This search looked for the biaxial strain in the (001) plane at which TiSiO4 (Cmmm) had a density of 4.048 g/cm³, within 0.010 g/cm³. All runs used PBE in GPAW. Runs could be carried out only at -0.8, 0, +0.8 and +1.6 %.

The search began with a run at 0 % and a result of 4.113 g/cm³. The result was too high, and it is known that stretching a crystal usually lowers its density. The search therefore moved to +1.6 %, which gave 4.018 g/cm³. A linear estimate from the last two runs put the target at about +1.09 %, so we ran at +0.8 %, the closest setting available. It gave 4.066 g/cm³. Both +0.8 % and +1.6 % were run, and their results bracketed 4.048 g/cm³ without either falling inside the tolerance. The nearer one was +0.8 %, which gave 4.066 g/cm³. Joining the two results by a straight line suggested that the target would be met at about +1.10 %.